## Adjusting biaxial strain in the (100) plane to obtain a given volume per atom for WMo2TeO12 (P4)

I want to find the biaxial strain in the (100) plane at which WMo2TeO12 (P4) has a volume per atom of 13.69 Å³, within 0.02 Å³. For this, I run PET-OMat-S calculations in UPET 0.3.1. The protocol allows runs at -2.25, -1.5, -0.75 and 0 % and at no other settings.

Run 1 is at −1.5 %. It gives 13.37 Å³. The result so far is too low. Since stretching a crystal usually gives it more volume, I move to −0.75 %, which gives 13.53 Å³. Drawing a straight line through the last two runs puts the target at roughly 0.00 %. I take 0 %, the nearest available, and get 13.70 Å³. This is within the tolerance, so I stop here.